# A survey of crystals that contain scandium for a chosen effective electron mass

To find which of 8 crystals that contain scandium reaches an effective electron mass of 0.615 mₑ within 0.040 mₑ, the candidates are calculated one after another with VASP 6.6.1 at the PBEsol level. Earlier calculations provide the band gap for every candidate, as summarised below.

| candidate | band gap (eV) |
|---|---|
| ScAlIn2N4 (C2/m) | 1.516 |
| LaScAl2O6 (Fm-3m) | 1.783 |
| LuScTa2O8 (I-4m2) | 3.958 |
| LaYSc2O6 (P3m1) | 3.256 |
| MgSc4ZnSe8 (F-43m) | 0.422 |
| ScAuGe (half-Heusler) | 0.302 |
| Sc4CuAg3O8 (R-3m) | 2.085 |
| Sc2AlIn3N6 (Pmm2) | 0.903 |

Among crystals that contain scandium, earlier results indicate that a larger band gap mostly goes together with a larger effective electron mass, which served as a guide in selecting the next candidate.

Beginning with ScAlIn2N4, one obtains an effective electron mass of 0.188 mₑ. Since the target is undershot, the next candidate is LaYSc2O6, whose band gap is larger at 3.256 eV, and it returns 1.503 mₑ. The linear estimate points to a band gap of about 2.081 eV, and among the crystals still available Sc4CuAg3O8, at 2.085 eV, lies closest. It gives 0.618 mₑ. As this result meets the target within the tolerance, this crystal is the one being looked for, and the search was complete after three runs.